**The shear strain between [1-100] and [0001] at which HfSeS (P3m1) reaches a target minimum direct gap**

Target: a minimum direct gap of 1.328 eV for HfSeS (P3m1), within 0.009 eV, reached by adjusting the shear strain between [1-100] and [0001]. Method: LDA, in FLEUR. Before these calculations, the crystal structures had been relaxed with PBE+D3(BJ). Within this protocol, a run can be made at each of 0, +2.25, +4.5 and +6.75 %, and at no setting outside this list.

At 0 %, the starting point, the calculation gives 1.424 eV. The value obtained at the extreme setting used first is too high. This leaves only the settings on one side to be examined, beginning with +4.5 %, for which the calculation gives 1.353 eV. Assuming a straight-line dependence through the last two runs, the target would be met at about +6.1 %. At +6.75 %, the nearest available setting, the result is 1.307 eV. No available setting meets the target. The neighbouring settings +4.5 % and +6.75 % give results on either side of 1.328 eV, yet both fall outside the tolerance. Of the two, +6.75 % comes closest at 1.307 eV, and linear interpolation places the target at about +5.7 %.